**Looking for the strain along [11-20] under uniaxial stress that gives ScGa3O6 (R3) the wanted volume per atom**

Task: tune the strain along [11-20] under uniaxial stress until ScGa3O6 (R3) has a volume per atom of 10.55 Å³, within 0.01 Å³. All runs are PBE in Quantum ESPRESSO. The available settings are limited to 0, +0.75, +1.5 and +2.25 %, and the answer must be sought among these.

Starting point 0 %, result 10.52 Å³. With the value too low and knowing that stretching a crystal usually gives it more volume, we step over to +1.5 %. That run gives 10.58 Å³. From a straight line through the two latest results, the target should be near +0.75 %. At +0.75 %, the closest option, the result is 10.55 Å³. That matches 10.55 Å³ within the tolerance. Search finished.